## Screening crystals that contain aluminium for a wanted band gap

This search goes through 12 crystals that contain aluminium to find one with a band gap of 1.389 eV, within 0.200 eV. The band gap is calculated for one candidate at a time, using MS2 in GPAW. The structures used here come from an earlier relaxation with PBE. For each candidate the mean atomic mass is already available:

| candidate | mean atomic mass (u) |
|---|---|
| Al2BAs2P (Imm2) | 40.93 |
| YAlO3 (P6_3/mmc) | 32.78 |
| AlPO4 (I-4) | 20.33 |
| Ti2AlCo (P4/mmm) | 45.41 |
| AlGa2P3 (R3) | 43.23 |
| AlAg3 (Cu3Au type) | 87.65 |
| Al2GaBN4 (Aem2) | 23.82 |
| AlGaIn2O6 (P-6m2) | 42.23 |
| Al2CuRh (P4/mmm) | 55.10 |
| Al2BP2N (P3m1) | 23.45 |
| AlAs (wurtzite) | 50.95 |
| YAlO3 (R-3c) | 32.78 |

For crystals that contain aluminium, earlier results suggest that the mean atomic mass and the band gap tend to move in opposite directions: a higher mean atomic mass mostly means a smaller band gap. That guides which candidate to try.

Our first calculation is for AlAg3. The result is 0.000 eV. To bring the value up, we choose a crystal with a lower mean atomic mass, namely Al2CuRh (55.10 u). The result is 0.000 eV. The result is below the target, so we move to a lower mean atomic mass and try AlGa2P3, at 43.23 u. It gives 1.948 eV. A linear estimate from the last two results points to a mean atomic mass of roughly 46.64 u. The closest remaining candidate is Ti2AlCo, at 45.41 u, which gives 0.000 eV. After four runs, the search ends without a hit. The results and the search rule point to a mean atomic mass between 43.23 u and 45.41 u for the crystal we are after, and no candidate left on the list sits there. Closest result: AlGa2P3, with 1.948 eV.